The task is to find the thickness of a film with (100) faces at which MgPbO2 (P4/nmm) has a mean nearest-neighbour distance of 2.1262 Å, to within 0.0030 Å. Calculations with PBE+D3, performed in SIESTA, provide the answer. Each run must use one of the following settings: 4.8, 6.4, 8 and 9.6 Å.

We begin at 4.8 Å and obtain 2.0748 Å. An extreme setting was tried first. Its result falls short of the target, which leaves settings on one side only. Next: 8 Å, with 2.0959 Å. The direction is correct, yet the step was too small. We proceed to 9.6 Å and obtain 2.1279 Å. With this value the target of 2.1262 Å is met within the tolerance, and the search is finished.